**Finding a crystal with a wanted mean nearest-neighbour distance among crystals that contain rubidium**

The task is to pick from 14 crystals that contain rubidium the one whose mean nearest-neighbour distance is 3.852 Å, to within 0.070 Å. Each candidate in turn is calculated with PBE, using VASP 6.6.1. The mean atomic mass of every candidate is known in advance. It is listed below.

```
candidate,structure,mean atomic mass (u)
CsRb5Br2O2,I4/mmm,75
Rb2CdHgF6,Fm-3m,60
Rb3Sb,Fm-3m,95
Cs4RbI3Br2,P4/mmm,116
RbAgBi2O4,C2,84
RbCd4As3,P4/mmm,95
RbAlO2,Pna2_1,36
Rb2SrPbBr6,P2_1/c,95
RbBiO2,R-3m,82
Rb2Au2I3Cl3,Fmm2,105
Rb2PdBiAs,Amm2,112
CsRb3Br2Cl2,I4/mmm,78
Rb2Sn2O3,R-3m,65
Cs2Rb2Se3S3,Cm,77
```

Among crystals that contain rubidium, those with a higher mean atomic mass mostly have a larger mean nearest-neighbour distance, according to earlier results. The search follows this.

Rb2SrPbBr6 is tried first. Its mean nearest-neighbour distance is 3.140 Å.

That is too low. So we take a crystal with a higher mean atomic mass: Cs4RbI3Br2, at 116 u. It gives 3.884 Å.

The target was 3.852 Å, and this crystal meets it. We stop after two runs.